We search 13 crystals of three elements for a band gap of 0.74 eV. The tolerance is 0.08 eV. Candidates are calculated one at a time with PBE in PySCF. The geometries come from an earlier relaxation with LDA. Each candidate's mean atomic mass is known in advance, as follows:

```
candidate                  mean atomic mass (u)
Al2AsP (P3m1)                              40.0
CaCdSn (P-62m)                             90.4
Al3In2As5 (R3m)                            68.5
WMoSi4 (C2/m)                              65.4
BaTiO3 (P4mm)                              46.6
Zn4SeS3 (P3m1)                             54.6
BaTiO3 (cubic perovskite)                  46.6
GaInAs2 (P3m1)                             83.6
Ta3NbPt2 (Pmc2_1)                         171.0
SnPbBi2 (R3m)                             186.0
LaAlO3 (R-3c)                              42.8
Cs2GeCl6 (Fm-3m)                           61.2
InAlSb2 (P-4m2)                            96.3
```

For crystals of three elements, mean atomic mass and band gap tend to move in opposite directions. A higher mean atomic mass mostly means a smaller band gap. This trend steers the search.

First candidate: SnPbBi2, with a band gap of 0.00 eV. The result is too low. InAlSb2 has a lower mean atomic mass, namely 96.3 u. It comes out at 0.72 eV. This is the crystal we wanted. No further candidates are needed.